The question is at which biaxial strain in the (0001) plane the minimum direct gap of BaTiO3 (R3m) comes to 4.90 eV, within 0.01 eV. The runs use G0W0@LDA in ABINIT. These calculations start from structures relaxed with another method, PBE. The available settings are 0, +1, +2 and +3 %. No other setting can be run.

The first run, at 0 %, gives 4.79 eV.

The value from the first run is too low. That run used an extreme setting, so only one direction is left. We take +2 % next. The result is 4.99 eV.

From the last two runs, a straight line puts the target at about +1.1 %. At +1 %, the closest setting, the run gives 4.89 eV.

This is close enough. The search stops.